For ZnCdF4 (Cmmm), the question was at which pressure its mean nearest-neighbour distance would equal 2.05 Å, within 0.01 Å. It was answered with PET-MAD-S 1.6+D3(BJ) calculations run in UPET. No runs were possible at settings other than 0, 3, 6, 9 and 12 GPa.

The first run, at 6 GPa, gave 2.01 Å. The value so far was too low. Since pressure usually brings the atoms closer together, the next run used 3 GPa, which gave 2.03 Å. From the last two runs, a linear estimate placed the target near 0.0 GPa. The closest setting that could be used was 0 GPa, where the value was 2.05 Å. That value was close enough to 2.05 Å, and the search stopped there, having taken three runs.